### Searching crystals that contain phosphorus for a wanted minimum direct gap

Which of 13 crystals that contain phosphorus has a minimum direct gap of 1.562 eV, within 0.060 eV? We calculate the minimum direct gap for one candidate at a time. Each run uses PBE+D4 in CP2K. Structure relaxation was done separately, with PBEsol.

The following table gives the known mean atomic mass of every candidate.

```
candidate        structure  mean atomic mass (u)
GaIn5P6               P3m1                 69.14
Ga2AsP                P3m1                 61.34
GaIn3P4              P-43m                 67.26
GaIn2AsP2             Imm2                 72.71
Al5As3P2              Imm2                 42.16
Ca4P2O              I4/mmm                 34.04
In3AsP2              I-4m2                 80.22
BP                wurtzite                 20.89
Al5Ga2InAs6P2           Pm                 56.29
Al2Ga3P5               R3m                 41.80
InP            zinc blende                 72.90
Al3InAs3P               Pm                 56.44
BaAlPO3F2            P-62c                 35.16
```

Earlier results for crystals that contain phosphorus show a trend. Those with a higher mean atomic mass mostly have a smaller minimum direct gap. We use this to choose the next candidate.

First comes Al3InAs3P. The calculated minimum direct gap is 1.257 eV. The last result is too low. We therefore try Al5As3P2, whose mean atomic mass of 42.16 u is lower. This gives 1.534 eV. This is the crystal we were looking for. The search stops here.